Finding the pressure that gives NaLaZr2O6 (P4/mmm) a desired band gap

For NaLaZr2O6 (P4/mmm), we searched for the pressure that brings the band gap to 3.233 eV, allowing a deviation of 0.004 eV, using PBE as implemented in Quantum ESPRESSO. Runs are available at 0, 2, 4 and 6 GPa and at no other settings.

At 0 GPa, the starting point, the result is 3.174 eV.

Because the first run was already at a limit of the range and came out too low, the remaining choices all fall on one side. 4 GPa was next in line and produced 3.231 eV. This is close enough to 3.233 eV to satisfy the tolerance, and the search stops at this point.